Target: a band gap of 1.738 eV, within 0.070 eV, among 13 crystals of space group R3m. Each candidate is calculated in turn with r2SCAN+D3(BJ) in VASP 6.6.1. Relaxation of the structures was done earlier, with r2SCAN, a different method.

The candidates, with their known mean atomic mass:

```json
[
  {"candidate": "InBBi2", "mean atomic mass (u)": 135.9},
  {"candidate": "B2SbP", "mean atomic mass (u)": 43.6},
  {"candidate": "AlInSbP", "mean atomic mass (u)": 73.6},
  {"candidate": "MgZnO2", "mean atomic mass (u)": 30.4},
  {"candidate": "HgSnCO", "mean atomic mass (u)": 86.8},
  {"candidate": "Al2AsP", "mean atomic mass (u)": 40.0},
  {"candidate": "In5Sb3As2", "mean atomic mass (u)": 108.9},
  {"candidate": "CaSiGe", "mean atomic mass (u)": 46.9},
  {"candidate": "NaAsNF", "mean atomic mass (u)": 32.7},
  {"candidate": "NaAsBrN", "mean atomic mass (u)": 48.0},
  {"candidate": "ZnCuTeS", "mean atomic mass (u)": 72.1},
  {"candidate": "AlGa4As3N2", "mean atomic mass (u)": 55.9},
  {"candidate": "Zn2TeS", "mean atomic mass (u)": 72.6}
]
```

The choice was guided by earlier results for crystals of space group R3m: where the mean atomic mass is higher, the band gap is mostly smaller.

1. For HgSnCO, taken first, the band gap is 0.000 eV.
2. The result is too low, so a crystal with a lower mean atomic mass is taken next: NaAsNF, with 32.7 u. It gives 1.738 eV.

With this, a crystal matching the target of 1.738 eV is identified. The search ends here.